### Finding the share of Na replaced by Li that gives Na4B2O5 (C2/c) the wanted lattice parameter a

This search looks for the share of Na replaced by Li that gives Na4B2O5 (C2/c) a lattice parameter a of 10.7101 Å, within 0.0600 Å. All runs use MACE-MPA-0 in MACE. Runs can only be done at the following settings: 0, 12.5, 50 and 100 %.

The first run, at 50 %, gives 9.9341 Å. That is too low, and from one run we cannot tell which way to go, so the second run is at 100 %. It gives 9.5019 Å. The last step went the wrong way, so the next run is on the other side, at 12.5 %. It gives 10.5272 Å. We are closer but not yet there, so the next run goes further, to 0 %. It gives 10.7323 Å. That lands within the tolerance, so we are done after four runs. If we interpolate between the runs, the value would be exactly 10.7101 Å at about 1.4 %.